At what strain along [0001] under uniaxial stress does the volume per atom of Si3Ge2Sn (P3m1) reach 23.97 Å³, within 0.02 Å³? We answer this with PBE calculations in VASP 6.6.1. Calculations can only be run at the following settings: -1, -0.5, 0, +0.5 and +1 %.

The first run, at 0 %, gives 23.81 Å³. Because stretching a crystal usually gives it more volume, a result that is too low calls for a move towards +0.5 %. That run gives 23.88 Å³.

Drawing a straight line through the last two results suggests about +1.14 %. The nearest setting we can use is +1 %, giving 23.96 Å³. Close enough to 23.97 Å³, so the search is complete.